## Search over pressure for a set density of AlBN2 (P3m1)

The question is which pressure brings the density of AlBN2 (P3m1) to 3.377 g/cm³, within 0.010 g/cm³. Calculations with PBEsol in VASP answer it. Runs are possible only at 0, 4, 8 and 16 GPa.

Starting at 0 GPa yields 3.327 g/cm³. So far the result is too low. Since pressure raises the density, the next setting is 4 GPa. It gave 3.379 g/cm³. The result lies within the tolerance. No further runs are needed.